## Screening crystals that contain sodium for a given value of minimum direct gap

Which of 11 crystals that contain sodium has a minimum direct gap of 1.41 eV, within 0.10 eV? The minimum direct gap is calculated with LDA in Quantum ESPRESSO, one candidate at a time. All structures used here had first been relaxed with PBE.

The mean atomic mass of each candidate is already known and is listed below.

| candidate | mean atomic mass (u) |
|---|---|
| Na3PH6O7 (R3) | 12.8 |
| KNa2S3 (Amm2) | 30.2 |
| Na3NbO8 (I-42m) | 24.2 |
| Na8SeS3 (Pm-3m) | 29.9 |
| Na3NbH6O7 (R3) | 16.5 |
| Na2GaCoO4 (P-3m1) | 29.8 |
| Na2SbH2Cl (Pm) | 34.2 |
| NaLiC2 (C2/c) | 13.5 |
| NaIO4 (I4_1/a) | 35.6 |
| NaLaTi2O6 (Amm2) | 35.4 |
| Na4SeS (Amm2) | 33.8 |

Since earlier results for crystals that contain sodium show that those with a higher mean atomic mass mostly have a smaller minimum direct gap, the mean atomic mass of each candidate offered a guide to where its minimum direct gap would lie. Na8SeS3 is calculated first. Its minimum direct gap is 2.07 eV. With the value too high, a candidate with a higher mean atomic mass follows. Na2SbH2Cl, whose mean atomic mass is 34.2 u, gives 0.70 eV. The last two results, joined by a straight line, point to a mean atomic mass of about 32.0 u. Running Na4SeS (33.8 u), the nearest remaining, gives 1.13 eV. The result lies below the target. The next candidate therefore has a lower mean atomic mass: KNa2S3, at 30.2 u, which gives 1.46 eV. The crystal therefore meets the condition, and no further candidates need to be checked.